**The mean nearest-neighbour distance of BeCu2GeTe4 (I-4) as a function of share of Te replaced by Se**

Using r2SCAN+D3(BJ) in the unnamed code, we search for the share of Te replaced by Se that gives BeCu2GeTe4 (I-4) a mean nearest-neighbour distance of 2.489 Å, within a tolerance of 0.010 Å. Keep in mind that the runs are limited to 0, 25, 50, 75 and 100 %.

The first run, at 75 %, gives 2.318 Å. That is too low, and one run cannot tell us which way to go, so we try 100 % next. It gives 2.290 Å. The value moved away from the target, so the next run is at 25 %, in the opposite direction, giving 2.380 Å. That step went the right way but not far enough, so we go further, to 0 %. It gives 2.488 Å. That meets the target, so we stop after four runs.